For WMo2Si6 (C222), the strain along [001] under uniaxial stress giving a mean nearest-neighbour distance of 2.5582 Å, with a tolerance of 0.0020 Å, was searched for. The calculations were carried out at the PBE level using CP2K 2026.2. Calculations can be performed only at the following settings: -2.4, -1.6, -0.8 and 0 %.

The search was started at 0 %. The result was 2.5716 Å. So far the result is too high. It is known that stretching a crystal usually moves its atoms apart. Accordingly, -1.6 % is chosen as the next setting, and 2.5436 Å is obtained. A linear estimate from the two most recent runs gives about -0.77 %. Since -0.8 % is the nearest available setting, it was used. The result was 2.5575 Å. The tolerance is met, and the search is concluded with three runs in total.